**Finding the biaxial strain in the (001) plane that gives Mg2Sn (antifluorite) the right volume per atom**

The aim here is to find the biaxial strain in the (001) plane at which the volume per atom of Mg2Sn (antifluorite) reaches 25.6 Å³, within 0.1 Å³. Calculations with optB88-vdW in SIESTA 5.4.2 provide the answer. Runs are available at -1.5, 0, +1.5 and +3 % and at no other settings.

To begin with, a run at 0 % gives 26.2 Å³. It is known that stretching a crystal usually gives it more volume. Since the value found so far is too high, the search shifts accordingly to -1.5 %, where the result is 25.6 Å³. That falls inside the tolerance, which brings the search to a close.